We screen 9 crystals of space group Fd-3m for a band gap of 1.28 eV, with a tolerance of 0.10 eV. Each calculation uses HSE06 in VASP and treats a single candidate. The geometries come from an earlier relaxation with r2SCAN. For guidance, the known mean atomic mass of each candidate appears below.

| candidate | mean atomic mass (u) |
|---|---|
| Os2Sb2O7 | 66.9 |
| Nb | 92.9 |
| VW | 117.4 |
| HfS2 | 80.9 |
| TaW | 182.4 |
| NbW | 138.4 |
| ZrS2 | 51.8 |
| La2Ti2O7 | 44.1 |
| MnO2 | 29.0 |

The choice of candidates follows a trend in earlier results for crystals of space group Fd-3m. There, a higher mean atomic mass mostly comes with a smaller band gap.

We compute VW first and obtain 0.00 eV.

This falls short of the target. The next candidate has a lower mean atomic mass. We choose Os2Sb2O7, with 66.9 u, which yields 0.33 eV.

The value lies below the target, so we move to a lower mean atomic mass. La2Ti2O7 has 44.1 u and gives 4.32 eV.

A straight line through the last two results puts the target at a mean atomic mass of about 61.5 u. Among the remaining candidates, ZrS2 comes nearest, at 51.8 u. It gives 1.25 eV.

This crystal is therefore the one sought, and the search ends.